Here the task is to find, among 10 crystals of space group Fm-3m, a crystal with an effective hole mass of 1.68 mₑ, within 0.07 mₑ. The effective hole mass is calculated in VASP with r2SCAN, candidate by candidate.

Previous calculations provide the minimum direct gap for all candidates.

```
candidate   minimum direct gap (eV)
ZrTiSn2O6                      2.14
K3BiCl6                        4.49
In2SnF6                        3.51
Li2AgSbBr6                     2.20
NbVAg2O6                       0.61
Cs2NaBiBr6                     3.68
K2AuSbCl6                      1.67
Na2AgSbBr6                     2.20
TaAlPb2O6                      3.22
K2AgSbBr6                      2.20
```

Among crystals of space group Fm-3m, a larger minimum direct gap has mostly gone together with a larger effective hole mass in earlier results, and the choice of candidates follows this trend.

The search starts with ZrTiSn2O6, which gives 0.39 mₑ. The value falls short of the target, so the search moves to a larger minimum direct gap, taking K3BiCl6 (4.49 eV). Its result is 1.64 mₑ. It is thus the crystal that was looked for.